Goal for WMo3S8 (Cm): find the strain along [010] under uniaxial stress that gives a density of 5.70 g/cm³, to within 0.01 g/cm³. Runs are done in SIESTA 5.4.2 at the vdW-DF-cx level. We can set up runs at -2, -1, 0, +1 and +2 % and at no other setting.

Run 1, at -2 %, yields 5.83 g/cm³.

Current value too high. As stretching a crystal usually lowers its density, 0 % is the setting to try now. It gives 5.76 g/cm³.

A straight line through the last two runs reaches the target at about +1.7 %. The nearest available setting is +2 %, which gives 5.70 g/cm³.

Target reached, and the search ends after three runs.